**Searching crystals of the NiAs type for a given Young's modulus**

Among 9 crystals of the NiAs type, one with a Young's modulus of 70.3 GPa is sought, within 3.0 GPa. The Young's modulus comes from PBEsol runs in VASP, one candidate after the other.

Each candidate's volume per atom is already known from earlier calculations, as listed below.

```
candidate  volume per atom (Å³)
NiSb                     16.836
ThBi                     33.894
LaI                      31.253
PdSb                     20.158
SiPb                     24.284
LaAs                     29.470
PtSb                     20.563
RhSn                     18.776
NbSe                     17.266
```

Among crystals of the NiAs type, a larger volume per atom has mostly gone with a lower Young's modulus in earlier results. The choice follows this trend.

Starting with LaAs gives 86.6 GPa. Since the value is too high, LaI is tried next for its larger volume per atom of 31.253 Å³. It gives 87.5 GPa. The result for LaI moved away from the target, against the rule of thumb. So the volume per atom is not all that counts. The search continues. Since the value is too high, ThBi is tried next for its larger volume per atom of 33.894 Å³. It gives 70.2 GPa. The result lies within the tolerance, so this is the crystal being sought.